The question is which biaxial strain in the (010) plane brings the minimum direct gap of AlIn3N4 (Cm) to 0.92 eV, within 0.01 eV. Calculations with r2SCAN in GPAW answer it. The set of possible settings is limited to -2.25, -1.5, -0.75 and 0 %.

Starting at 0 % yields 0.72 eV.
The first setting lay at the edge of the range. The resulting value was too low. The search could only continue in one direction. It continued with −1.5 %. The value there is 0.89 eV.
The value improved but still misses the target. The search moves on to −2.25 % and gets 0.92 eV.
This is close enough to 0.92 eV. The search is complete.